The task is to find, among 12 crystals that contain lead, one whose effective electron mass is 0.15 mₑ within 0.01 mₑ. Calculations use LDA in FLEUR MaX-R8.1, one crystal at a time. Before these calculations, each structure was relaxed with PBE.

Earlier calculations give the following band gap for the candidates.

| candidate | structure | band gap (eV) |
|---|---|---|
| Cd2PbF6 | I4/mmm | 2.373 |
| Mg2PbSe2S | P-3m1 | 0.978 |
| Pb2SeS | R3m | 0.576 |
| HgPbS2 | P3m1 | 0.436 |
| CsPbBrCl2 | P4/mmm | 1.706 |
| Sr2TiPbO6 | Fm-3m | 1.595 |
| CdPb2Cl6 | I4/mmm | 1.756 |
| SnPb2Te2Se | P-3m1 | 0.328 |
| RbPbI2Br | P4/mmm | 1.370 |
| LaTaPb2O6 | C2/m | 1.887 |
| CdPbTeS | R3m | 0.573 |
| Pb3SeS2 | P3m1 | 0.830 |

Earlier results show a pattern for crystals that contain lead. Those with a larger band gap mostly also have a larger effective electron mass, which guides the next pick. Calculated first, Mg2PbSe2S has an effective electron mass of 0.31 mₑ. Too high, so next is SnPb2Te2Se, with its smaller band gap (0.328 eV). It comes out at 0.12 mₑ. Joining the last two results by a straight line points to a band gap of about 0.431 eV. Among the rest, HgPbS2, at 0.436 eV, is closest. Its result is 0.15 mₑ. This is the crystal the search was for, and no further candidate is checked.